Comparing films that contain oxygen against a target ionisation energy

This brief searches 11 films that contain oxygen for one whose ionisation energy is 7.8 eV, to within 0.1 eV. Each candidate is calculated in turn with HSEsol, using the unnamed code. Before these calculations, all structures were relaxed with r2SCAN. Earlier calculations give the band gap for every candidate, as shown in the table.

| candidate | crystal structure | film | band gap (eV) |
|---|---|---|---|
| MgZnO2(010) | C2/m | 4.5 Å | 1.613 |
| MgTiO3(0001) | R-3 | 18.5 Å | 5.249 |
| NaIO4(001) | I4_1/a | 11.4 Å | 4.019 |
| TiZnO3(0001) | R-3 | 13.8 Å | 4.799 |
| MgZn4O5(100) | C2/m | 4.3 Å | 1.142 |
| LiNbO3(001) | C2/c | 4.9 Å | 4.492 |
| ThSiO4(110) | I4_1/amd | 7.6 Å | 5.624 |
| Mg3Zn2CdO6(10-10) | P31m | 14.9 Å | 3.133 |
| Cs2O(11-20) | R-3m | 4.1 Å | 1.669 |
| TaVO5(010) | P2_1/m | 7.5 Å | 3.148 |
| CdO(001) | P4_2/mnm | 7.2 Å | 1.764 |

Earlier results for films that contain oxygen show that those with a larger band gap mostly have a higher ionisation energy. This guides the choice of candidates.

1. The first candidate is MgZnO2(010), and its ionisation energy comes out as 5.3 eV.
2. Since the value is too low, we turn to NaIO4(001), with a larger band gap of 4.019 eV. The result is 9.6 eV.
3. A linear estimate from the last two results places the target near a band gap of 3.012 eV. The closest remaining candidate is Mg3Zn2CdO6(10-10) (3.133 eV), which yields 6.9 eV.
4. A linear estimate based on the last two results points to a band gap of about 3.428 eV, and TaVO5(010), the nearest remaining candidate at 3.148 eV, yields 7.8 eV.

With this result, the search has found its crystal after four runs.